We are looking among 10 films that contain indium for one with a surface energy of 0.69 J/m², give or take 0.06 J/m². Candidates are calculated one by one with PET-OMat-S in UPET 0.3.1. We already have the mean nearest-neighbour distance of every candidate from earlier calculations. The table sums it up.

| candidate | crystal structure | film | mean nearest-neighbour distance (Å) |
|---|---|---|---|
| In2WMoAs2(100) | C2/m | 9.3 Å | 2.717 |
| Ga4InP5(11-20) | R3m | 5.9 Å | 2.379 |
| In5As2P3(11-20) | R3m | 8.4 Å | 2.580 |
| Al4In(110) | I4/mmm | 8.5 Å | 2.891 |
| Sc3GaIn2N6(010) | C2/m | 9.6 Å | 2.124 |
| InAgSe2(11-20) | R-3m | 3.9 Å | 2.492 |
| InSb(100) | I-4m2 | 17.9 Å | 3.027 |
| In2CuPS2(100) | I-4m2 | 8.0 Å | 2.411 |
| GaInAsN(11-20) | R3m | 7.6 Å | 2.104 |
| ScInN2(10-10) | R-3m | 4.7 Å | 2.118 |

For films that contain indium, earlier results point to a trend: as the mean nearest-neighbour distance goes up, the surface energy mostly goes down. So a larger mean nearest-neighbour distance suggests a lower surface energy, and we pick accordingly.

Our first run is on In2CuPS2(100), which gives 0.46 J/m². The result is below target, so a smaller mean nearest-neighbour distance is called for. Ga4InP5(11-20) has 2.379 Å and comes out at 0.71 J/m². This is the crystal we were looking for, so the search stops after two runs.